We are given 10 crystals that contain selenium and wish to find one whose elastic constant C33 lies within 2.0 GPa of 49.8 GPa. The elastic constant C33 is computed for a single candidate at a time, with CHGNet 0.3.0+D3(BJ) in the chgnet package. The following table lists the volume per atom of the candidates, as found in earlier calculations.

| candidate | volume per atom (Å³) |
|---|---|
| ZnCdSeS (P3m1) | 23.89 |
| Al2SeS (P-3m1) | 21.75 |
| Cd2SeS (R3m) | 26.90 |
| Zn2SeS (R3m) | 21.07 |
| HfSe2 (CdI2 type) | 23.88 |
| Bi2Te2Se (R-3m) | 31.73 |
| Mg2SeS (R3m) | 23.97 |
| ZnHgSeS (P3m1) | 24.21 |
| MgZnSeS (P3m1) | 22.56 |
| Hg2SeS (R3m) | 27.50 |

We are guided by earlier results for crystals that contain selenium: within this group, a larger volume per atom mostly goes with a lower elastic constant C33.

1. The search opens with ZnHgSeS, which gives 83.0 GPa.
2. That is too high, so we turn to a crystal with a larger volume per atom: Hg2SeS, whose volume per atom is 27.50 Å³. It gives 67.4 GPa.
3. Drawing a straight line through the two most recent results, we expect the target near a volume per atom of 31.21 Å³. The closest remaining candidate is Bi2Te2Se, at 31.73 Å³, which yields 50.8 GPa.

This is the crystal that meets the target of 49.8 GPa, and we stop after three runs.